Target: a density of 13.13 g/cm³ ± 0.03 g/cm³ for HfC (rock salt). Setting varied: pressure. Method: PBEsol in VASP 6.6.1. Runs are available only at 0, 4, 8 and 12 GPa.

A first calculation at 0 GPa yields 12.96 g/cm³.

The result so far is too low. Since pressure raises the density, the next run uses 4 GPa, which gives 13.15 g/cm³.

This meets the target of 13.13 g/cm³ within the allowed deviation. No further runs are needed.

Interpolation gives about 3.58 GPa as the setting for exactly 13.13 g/cm³.